### Finding the biaxial strain in the (010) plane that gives Si3Ge2SnN8 (Pm) its target maximum zone-centre phonon frequency without LO shift

The question for Si3Ge2SnN8 (Pm) is at which biaxial strain in the (010) plane its maximum zone-centre phonon frequency without LO shift reaches 1022.80 cm⁻¹, within 4.00 cm⁻¹. We answer it with r2SCAN calculations in the unnamed plane-wave code. For this study, runs are limited to -2.4, -1.2, 0, +1.2 and +2.4 %, with nothing in between.

We start at 0 % and get 1046.71 cm⁻¹. That is too high, and one run does not show which way to move, so the second run goes at −2.4 %. It gives 1056.89 cm⁻¹. That moved away from the target, so we switch to the other side and try +2.4 %. Result: 1015.85 cm⁻¹. A straight line through the last two runs reaches the target at about +1.6 %. The nearest available setting is +1.2 %, which gives 1034.56 cm⁻¹. This one does not converge on a setting. The target, 1022.80 cm⁻¹, lies between what +1.2 % and +2.4 % give, and both are outside the tolerance. +2.4 % comes closest with 1015.85 cm⁻¹. Linear interpolation suggests about +2.0 % would hit it.